Our goal is a Debye temperature of 326.58 K, within 10.00 K, and the candidates are 13 crystals that contain tungsten. Each is calculated separately with PET-OMAD-S using UPET.

Each candidate's volume per atom is available from earlier calculations, and the table that follows sets these values side by side.

| candidate | structure | volume per atom (Å³) |
|---|---|---|
| NbWO4 | Cmmm | 11.3 |
| ZrTi2WN2 | Amm2 | 12.8 |
| TiWN2 | P-6m2 | 9.7 |
| Nb2W3 | Fmmm | 16.4 |
| NbWO5 | Amm2 | 13.5 |
| ZrTiW2C4 | C2/m | 10.7 |
| WMoSn2O10 | Pm | 15.9 |
| Zr2WMoN4 | Cm | 10.9 |
| TaW7 | Im-3m | 15.9 |
| NbW2Mo | C2/m | 16.0 |
| WMoSi4 | C2/m | 13.3 |
| WMoSiC | Pmm2 | 12.7 |
| Zr3Ru2WSi3 | Amm2 | 15.8 |

Among crystals that contain tungsten, a larger volume per atom has mostly gone together with a lower Debye temperature in earlier results, and the search uses this to decide which candidate to try. Taking NbWO4 first, we obtain 550.20 K. That result is too high, so a crystal with a larger volume per atom comes next: Zr3Ru2WSi3, whose volume per atom is 15.8 Å³. It gives 444.32 K. Because the last value is too high, the next candidate should have a larger volume per atom. Nb2W3, at 16.4 Å³, is chosen and yields 300.59 K. A straight line through the last two results puts the target at a volume per atom of about 16.3 Å³. Of the candidates left, NbW2Mo comes nearest, at 16.0 Å³, and it gives 336.06 K. This crystal is therefore the one the search was looking for.